# Search among crystals that contain rubidium for a given band gap

This entry seeks a crystal with a band gap of 8.4 eV, within 0.2 eV, among 10 crystals that contain rubidium. Each candidate is calculated in turn with r2SCAN+D3(BJ), using GPAW. Values of the mean nearest-neighbour distance from earlier calculations are given for each candidate in the table below.

```
candidate           structure  mean nearest-neighbour distance (Å)
RbLiSe                 P4/nmm                                2.910
Rb2O             antifluorite                                2.905
RbGeI3       cubic perovskite                                3.187
CsRbLiInCl6             F-43m                                2.738
RbCl                rock salt                                3.275
RbCdF3       cubic perovskite                                2.383
RbKCd2F6                Fm-3m                                2.375
Rb2CaH2Cl2             P4/mmm                                2.673
Rb2SnI4BrCl              I4mm                                2.977
RbMgF3       cubic perovskite                                2.191
```

Among crystals that contain rubidium, a larger mean nearest-neighbour distance has mostly gone with a smaller band gap in earlier results, and the choice is guided by this.

CsRbLiInCl6 is taken first. Its band gap is 3.6 eV.

The result falls short of the target. The next candidate is therefore RbMgF3, whose mean nearest-neighbour distance is smaller at 2.191 Å, and it yields 8.4 eV.

The result falls within the tolerance of the target, so this is the crystal being sought.